### Searching crystals of two elements for one with a wanted longitudinal speed of sound

The question was which of 9 crystals of two elements comes to a longitudinal speed of sound of 8.8 km/s, within 0.1 km/s. I calculated the longitudinal speed of sound one candidate at a time with r2SCAN in the unnamed code. The mean atomic mass was known beforehand for all candidates, and I have listed it in the table below.

| candidate | structure | mean atomic mass (u) |
|---|---|---|
| NbMo3 | Cmmm | 95.19 |
| GeC | P6_3mc | 42.32 |
| Cu3Ag | Cu3Au type | 74.63 |
| MoN | WC type | 54.98 |
| TaAg4 | I4/m | 122.49 |
| PdSi | Pnma | 67.25 |
| NiAs2 | Pa-3 | 69.51 |
| Re2W3 | R-3m | 184.79 |
| FeSi2 | P4/mmm | 37.34 |

Since earlier results for crystals of two elements show that a higher mean atomic mass mostly comes with a lower longitudinal speed of sound, I let this guide the choice. My first choice was NbMo3, and its longitudinal speed of sound turned out to be 6.3 km/s. The value fell short, so I went on to FeSi2, whose mean atomic mass of 37.34 u is lower. It came out at 8.8 km/s. This is therefore the crystal the search was meant to find, reached after two runs.